### Selecting from films that contain phosphorus by ionisation energy

Calculations with SCAN in VASP 6.6.1 are run on 11 films that contain phosphorus in turn. The aim is an ionisation energy of 4.69 eV. The tolerance is 0.04 eV. The structures used here come from a prior relaxation with PBEsol.

For each candidate, the band gap is already known from earlier calculations. The table shows these values.

```
candidate         crystal structure    film  band gap (eV)
GaIn4AsP4(010)                   Cm   6.2 Å          0.757
Al2GaInP4(11-20)               P3m1   9.8 Å          1.838
BP(10-10)                  wurtzite  11.0 Å          0.764
Al3Sb2P(100)                 Cmc2_1  12.5 Å          1.437
AlIn2AsP2(11-20)               P3m1   4.1 Å          2.084
Al2Ga2InP5(100)                Imm2   3.9 Å          1.998
Al2SbP(11-20)                   R3m   4.1 Å          2.069
BiP(11-20)                      R3m  10.2 Å          0.372
B2PN(11-20)                    P3m1   8.6 Å          1.034
AlIn4As3P2(100)                  C2   9.4 Å          1.118
AlGa3AsP3(11-20)                R3m   3.9 Å          2.071
```

The choice of candidates is guided by earlier results for films that contain phosphorus. In these, the ionisation energy is mostly higher when the band gap is larger. Candidate one is Al2Ga2InP5(100). It yields 5.68 eV. The target is lower than this result. The next choice is GaIn4AsP4(010), whose band gap is smaller, at 0.757 eV. It gives 5.39 eV. This result is too high. The next candidate therefore has a smaller band gap. It is BiP(11-20), with a band gap of 0.372 eV. Its result is 4.67 eV. The sought crystal has been found. No further candidates are checked.